## Finding the share of Sn replaced by Si that gives SnO2 (rutile) a chosen effective hole mass

We searched for the share of Sn replaced by Si that gave SnO2 (rutile) an effective hole mass of 1.371 mₑ, within 0.002 mₑ. The calculations used PBEsol in VASP. We could run the calculations at 0, 25, 50, 75 and 100 % and at no other settings.

First we tried 100 %. That gave 1.223 mₑ.

The first run sat at the edge of the available settings, and its value came out too low. That left one side to search. 75 % came next and gave 1.316 mₑ.

The linear estimate from the last two runs was about 60 %. The nearest setting we could use was 50 %. There the value was 1.372 mₑ.

This was within the tolerance. The search stopped.